The question for LiIn2Ru (Heusler) is at which biaxial strain in the (110) plane its Fermi velocity reaches 6.381 ×10⁵ m/s, within 0.020 ×10⁵ m/s. We answer it with LDA calculations in VASP. We can run the calculations at 0, +1.5, +3 and +4.5 % and at no other settings.

Starting point: 0 %, which gives 6.592 ×10⁵ m/s. Run one was already at the end of the range, and the value was too high. That leaves one direction to go, so the next run used +3 %. Result: 6.375 ×10⁵ m/s. That result is within the tolerance, which wraps up the search after two runs.